### Finding the share of Cd replaced by Zn at which K2Cd2O3 (P2_1/c) reaches a target lattice parameter c

The lattice parameter c of K2Cd2O3 (P2_1/c) should come to 6.502 Å, within 0.020 Å. Calculations in CP2K with PBE+D3(BJ) show at which share of Cd replaced by Zn this happens. Runs are possible only at 0, 25, 50, 75 and 100 %.

Starting at 100 %, the calculation returns 6.370 Å.

The first run uses the setting at one end of the range and gives a value that is too low. Only settings on one side remain, so 50 % comes next. It gives 6.499 Å.

With this result inside the tolerance, the search ends. It takes two runs in all.